The task is to find the shear strain between [1-100] and [11-20] at which InN (wurtzite) has a band gap of 0.683 eV, give or take 0.006 eV. We use HSE06 in VASP 6.6.1 and try one setting after another. The geometry of each crystal was taken from a previous relaxation, which used r2SCAN as its method. Only 0, +1.8, +3.6 and +5.4 % are available as settings for the runs, and any answer must be chosen from among them.

We begin with a first run at +1.8 %, which gives 0.648 eV. This is too low, but from a single run we cannot yet tell which way to go, so we make a second run at +3.6 %. It gives 0.607 eV. The last two runs define a straight line that crosses the target at around +0.3 %. At 0 %, the closest setting to that, the result is 0.686 eV. That result is close enough to the target, 0.683 eV, and the search ends after three runs.